The share of Ge replaced by Sn required for a given Poisson's ratio of SiGe3O8 (P2/m)

For SiGe3O8 (P2/m), the share of Ge replaced by Sn is sought at which the Poisson's ratio equals 0.2927, within 0.0020. Calculations with r2SCAN, carried out in the unnamed plane-wave code, provide the answer. Calculations can be performed only at the following settings: 0, 33.3, 66.7 and 100 %.

Starting at 33.3 %, one obtains 0.2626.

The value falls short of the target. One run alone does not indicate the direction of change, so a further run follows at 0 %, giving 0.2441.

A linear estimate from the last two results places the target near 87 %. The run is therefore made at 100 %, the closest setting available, and yields 0.2913.

The result is thus close enough to the target, and the search is complete after three runs.